Target: a work function of 5.4 eV within 0.1 eV, among 11 sheets that contain niobium. Each candidate was calculated individually with PBE using VASP.

Values of the mean nearest-neighbour distance from earlier calculations are collected below for all candidates.

| candidate | mean nearest-neighbour distance (Å) |
|---|---|
| NbSn3S8 | 2.54 |
| TaNb2MoSe4S4 | 2.49 |
| NbMoSe4 | 2.57 |
| NbMoS4 | 2.44 |
| TiNbWS6 | 2.44 |
| NbSbS4 | 2.50 |
| Nb2WMoS8 | 2.44 |
| NbWTe4 | 2.76 |
| TaNbSb2S8 | 2.50 |
| TiNbS4 | 2.46 |
| Nb2ReMoS8 | 2.42 |

Among sheets that contain niobium, a larger mean nearest-neighbour distance has mostly gone with a smaller work function in earlier results, and the selection was made accordingly.

The search starts with TiNbWS6, which gives 6.0 eV. The value lies above the target. NbMoSe4, whose mean nearest-neighbour distance is larger at 2.57 Å, was calculated next and gives 5.5 eV. The result matches the target of 5.4 eV within the tolerance, so this is the crystal sought.